Among 13 films with (110) faces, one with an ionisation energy of 7.59 eV within 0.20 eV is searched for. Each candidate is calculated in turn with LDA using Quantum ESPRESSO 7.5.

Values of mean nearest-neighbour distance already calculated for the candidates are collected in the following table.

| candidate | crystal structure | film | mean nearest-neighbour distance (Å) |
|---|---|---|---|
| SiO2(110) | rutile | 5.9 Å | 1.69 |
| TiO2(110) | P4_2/mnm | 9.7 Å | 1.87 |
| CdTe(110) | zinc blende | 11.4 Å | 2.75 |
| AlSb(110) | zinc blende | 10.8 Å | 2.63 |
| MgO(110) | – | 8 Å, Mg at the surface | 1.91 |
| CaF2(110) | fluorite | 9.4 Å | 2.26 |
| ScAlN2(110) | P4/mmm | 12.8 Å | 2.07 |
| B5As2P3(110) | – | 8 Å, As at the surface | 1.92 |
| Sc3AlInN5(110) | I4mm | 4.4 Å | 2.07 |
| CsKO(110) | half-Heusler | 11.7 Å | 2.62 |
| B5P3N2(110) | – | 8 Å, N at the surface | 1.73 |
| In2Si2O7(110) | C2/m | 5.1 Å | 1.71 |
| HfSiO4(110) | I4_1/amd | 9.2 Å | 1.70 |

The choice is guided by a trend seen in earlier results for films with (110) faces: as the mean nearest-neighbour distance rises, the ionisation energy mostly falls.

The first candidate is Sc3AlInN5(110), with an ionisation energy of 4.04 eV. Too low. A smaller mean nearest-neighbour distance is chosen next, that of SiO2(110) (1.69 Å), which yields 8.39 eV. A linear estimate from the last two results places the target near a mean nearest-neighbour distance of 1.76 Å. The closest remaining candidate, B5P3N2(110) at 1.73 Å, yields 5.27 eV. The result is too low. HfSiO4(110), whose mean nearest-neighbour distance is smaller at 1.70 Å, follows and gives 8.18 eV. Since the value is too high, In2Si2O7(110) is calculated next for its larger mean nearest-neighbour distance of 1.71 Å. The result is 7.59 eV. With five runs made in total, this crystal is identified as the one sought.